The task is to find which of 11 films with (001) faces has an electron affinity of 5.32 eV, within 0.10 eV. The electron affinity is computed with PBEsol in GPAW, one candidate at a time. Keep in mind that the geometries come from an earlier relaxation with PBE. The band gaps of the candidates, known from earlier calculations, are as follows:

| candidate | crystal structure | film | band gap (eV) |
|---|---|---|---|
| GeO2(001) | Pbcn | 7.3 Å | 2.00 |
| MgSiO3(001) | C2/c | 9.9 Å | 2.82 |
| SiO2(001) | rutile | 5.4 Å | 4.25 |
| AlGaO3(001) | C2/m | 22.4 Å | 1.50 |
| SiGeO4(001) | P2_1/c | 9.4 Å | 2.56 |
| TiO2(001) | I4_1/amd | 12.1 Å | 1.40 |
| MgC2(001) | I4/mmm | 8.4 Å | 2.77 |
| Cd2P3Cl(001) | C2/c | 11.3 Å | 0.19 |
| Na3HF2(001) | C2/m | 19.0 Å | 3.87 |
| HfTiO4(001) | P2/c | 7.7 Å | 2.16 |
| TlCl(001) | rock salt | 6.5 Å | 3.28 |

In earlier results for films with (001) faces, candidates with a larger band gap mostly showed a smaller electron affinity. That trend guides the selection here.

1. Run 1: AlGaO3(001), giving 5.56 eV.
2. That is above the target, so the next candidate should have a larger band gap: GeO2(001), whose band gap is 2.00 eV. It gives 5.36 eV.

This crystal falls within the tolerance of the target, so the search ends with it.